The question considered here is which of 14 crystals of space group I4/mmm reaches a longitudinal speed of sound of 3.58 km/s to within 0.20 km/s. Calculations in the unnamed code with PBEsol address it, candidate by candidate.

For all candidates, the mean atomic mass is known in advance and is given below.

```
candidate  mean atomic mass (u)
Zr2HfCN2                     67
Ti3Pd2                       71
Nb4CN2                       59
Ca4Sb2O                      60
Cu2PbS2                      80
MoSi2                        51
Hf2Nb2C3                     83
TiAl3                        32
TiNb2CN2                     46
K2Na3I5                      78
W4Mo3                       146
Ba8Sb4H2O                   107
NiCu2Ag                      73
V2Ga                         57
```

Earlier results for crystals of space group I4/mmm show that those with a higher mean atomic mass mostly have a lower longitudinal speed of sound. This tendency guides the choice of candidates here.

For TiNb2CN2, the first crystal considered, the longitudinal speed of sound comes out as 8.41 km/s. The result is above the target, which points to a crystal with a higher mean atomic mass. For Ba8Sb4H2O, with a mean atomic mass of 107 u, the value obtained is 3.46 km/s. This crystal is therefore the one that was sought, and the search ends after two runs.